## Finding the biaxial strain in the (001) plane that gives BaTiO3 (P4mm) a chosen strain normal to the plane

For BaTiO3 (P4mm), I searched for the biaxial strain in the (001) plane that gives a strain normal to the plane of 1.5 % within 0.3 %, using calculations with PBEsol in VASP 6.6.1. My calculations are limited to the settings -2, -1, +1 and +2 %.

For a starting point I chose +2 %. This gave -2.1 %.

The value so far was too low. Since a crystal that is stretched in a plane usually gets thinner across it, I moved to -1 %, which gave 1.3 %. Since this lies within the tolerance, I took it as the final result and stopped.